The question is which of 8 films with (11-20) faces that contain phosphorus has an electron affinity of 4.3 eV, within 0.1 eV. The electron affinity was calculated for one candidate at a time, with r2SCAN+D3(BJ) in GPAW 26.7.0. The crystal structures had been relaxed with PBEsol before these calculations. Listed here is the band gap of each candidate, as obtained in earlier calculations.

```
candidate,crystal structure,film,band gap (eV)
In2AsP(11-20),P3m1,8.4 Å,1.7
Al2GaAs2P(11-20),P3m1,5.9 Å,0.6
AlInP2(11-20),R3m,8.0 Å,1.7
Al3AsP2(11-20),P3m1,9.8 Å,1.2
Ga3As2P(11-20),P3m1,9.9 Å,1.1
GaAlP2(11-20),R3m,7.7 Å,1.6
AlP(11-20),wurtzite,9.7 Å,2.2
BeSiP2(11-20),R3m,9.0 Å,0.2
```

For films with (11-20) faces that contain phosphorus, previous results indicate that the band gap and the electron affinity tend to move in opposite directions: where the band gap is larger, the electron affinity is mostly smaller. This informs the order of candidates.

The calculation for Al2GaAs2P(11-20), the first candidate, gives 5.0 eV. That is too high, so the next candidate should have a larger band gap: GaAlP2(11-20), at 1.6 eV. It gave 4.3 eV. That matches the target of 4.3 eV, so this crystal is the one looked for.